Which of 11 crystals that contain yttrium has an effective hole mass of 1.734 mₑ, within 0.050 mₑ? We calculate the effective hole mass one candidate at a time with mBJ in VASP 6.6.1. All structures had previously been relaxed with PBE, a different method from the one used for the properties.

The candidates and their band gaps, known from earlier calculations, are listed below.

```
candidate,band gap (eV)
YSc2GaN4 (P4/mmm),1.256
YNbO4 (P-4m2),2.623
CaYScO4 (I4mm),4.739
Y2ScInN4 (R3m),1.757
YAlN2 (R-3m),1.635
YGa2N3 (Immm),1.855
YScN2 (C2/m),1.030
YAgO2 (R-3m),2.745
YAlGa2N4 (Pm),2.504
YScIn2N4 (P-1),1.867
YSc4Al4InN10 (P-1),1.907
```

For crystals that contain yttrium, earlier results indicate that the effective hole mass is mostly larger where the band gap is larger, and the search made use of this.

Starting with YAgO2, the calculated effective hole mass is 1.401 mₑ.

With the result too low, the search moves to CaYScO4, whose band gap of 4.739 eV is larger, and obtains 1.691 mₑ.

That places it within the tolerance, and the search concludes after two runs.